We search among 12 crystals with the rock-salt structure for one with a maximum zone-centre phonon frequency without LO shift of 522 cm⁻¹. A difference of 20 cm⁻¹ is allowed. Each candidate is calculated in turn with r2SCAN in the unnamed code.

Earlier calculations give the bulk modulus of each candidate. The table below lists them.

```
candidate	bulk modulus (GPa)
ScN	213.26
VSi	144.63
YSb	63.81
PbSe	51.54
NbC	312.55
SnAs	72.55
LaSb	55.37
GaN	243.89
HfN	283.57
SnSb	57.66
ScSb	70.59
LaP	76.25
```

For crystals with the rock-salt structure, earlier results link bulk modulus and maximum zone-centre phonon frequency without LO shift. Where the bulk modulus is higher, the maximum zone-centre phonon frequency without LO shift is mostly higher too. This helps us pick candidates. We begin with LaSb and obtain 117 cm⁻¹. This is too low. So we pick a crystal with a higher bulk modulus: NbC, with 312.55 GPa. It gives 512 cm⁻¹. This is the crystal we want. It took two runs to find it.